We look among 12 crystals that contain arsenic for an elastic constant C33 of 83.70 GPa within 5.00 GPa, calculating one candidate after another with PET-MAD-S 1.6 in UPET 0.3.1. From earlier calculations, the candidates have the following volumes per atom.

| candidate | structure | volume per atom (Å³) |
|---|---|---|
| CsHg4As3 | P4/mmm | 28.913 |
| AlB2As3 | I-4m2 | 16.527 |
| Al3In2AsP4 | R3m | 23.015 |
| Al2GaAs3 | I-4m2 | 22.893 |
| Ga3SbAsN | P3m1 | 20.593 |
| AlTlAs2 | P4/mmm | 22.474 |
| Ga2BSb2As | P3m1 | 23.104 |
| Al3In2SbAs4 | R3m | 26.319 |
| Mg6As3P | R-3m | 22.895 |
| K2HgAs | P6_3/mmc | 31.483 |
| RbAsTe2 | P4/mbm | 36.751 |
| Ga5As4P | R3m | 22.279 |

Among crystals that contain arsenic, a larger volume per atom has mostly gone with a lower elastic constant C33 in earlier results, and the choice follows this.

CsHg4As3 comes first and yields 26.20 GPa. The result is too low. AlTlAs2, with the smaller volume per atom of 22.474 Å³, follows and gives 58.69 GPa. The last two results, joined by a straight line, point to a volume per atom near 17.517 Å³. AlB2As3, at 16.527 Å³, comes nearest and gives 200.24 GPa. Linear estimate from the last two results: volume per atom about 21.423 Å³. Closest remaining: Ga3SbAsN at 20.593 Å³, result 156.11 GPa. To come down, the search turns to a larger volume per atom: Ga5As4P (volume per atom 22.279 Å³) yields 137.92 GPa. After five runs, the search ends without a match for 83.70 GPa. By the results and the guiding rule, the volume per atom should fall between 22.279 Å³ and 22.474 Å³. No untried candidate has a volume per atom there. The nearest result was that of AlTlAs2, at 58.69 GPa.